Matching a target linear thermal expansion coefficient at 300 K among crystals of two elements

This search looked for a crystal among 11 crystals of two elements whose linear thermal expansion coefficient at 300 K came to 2.90 ×10⁻⁶/K within 0.50 ×10⁻⁶/K, calculating each candidate in turn with PBEsol in VASP 6.6.1.

Values of the Debye temperature, taken from earlier calculations, were available for all candidates and are listed below.

\begin{tabular}{lrr}
\hline
candidate & structure & elastic Debye temperature (K) \\
\hline
Si7Sn & Amm2 & 494 \\
ScAl2 & cubic Laves & 615 \\
IrF3 & R-3c & 268 \\
VIr3 & Cu3Au type & 487 \\
Zr3Au & Pm-3n & 304 \\
Hf2Cu & I4/mmm & 275 \\
AlAg & WC type & 303 \\
LaPb3 & Cu3Au type & 161 \\
ZrW2 & cubic Laves & 322 \\
InPd3 & Cu3Au type & 276 \\
V3Co & Pm-3n & 583 \\
\hline
\end{tabular}

Among crystals of two elements, a higher Debye temperature had mostly gone with a smaller linear thermal expansion coefficient at 300 K in earlier results, and the candidates were chosen accordingly. First, IrF3 was calculated, giving 10.82 ×10⁻⁶/K. This was too high, so a crystal with a higher Debye temperature came next: Si7Sn, with 494 K. It gave 2.70 ×10⁻⁶/K. The target was met by Si7Sn, at 2.70 ×10⁻⁶/K, after two runs.